Finding the share of Se replaced by Te that gives MgCdSeS (Pmm2) a chosen lattice parameter c

Our question concerns MgCdSeS (Pmm2): which share of Se replaced by Te yields a lattice parameter c of 6.009 Å within 0.009 Å? We proceed by running PBEsol calculations in the unnamed code. Since calculations could be done at 0, 25, 50, 75 and 100 % only, the question must be answered among these values.

The search opens with a run at 25 %, which gives 5.876 Å. We are below the target, but one result is not enough to fix the direction. A run at 0 % gives 5.826 Å. A straight line through the last two runs reaches the target at about 91 %. The nearest available setting is 100 %, which gives 6.014 Å. We have thus reached 6.009 Å within the tolerance, and the search finishes here.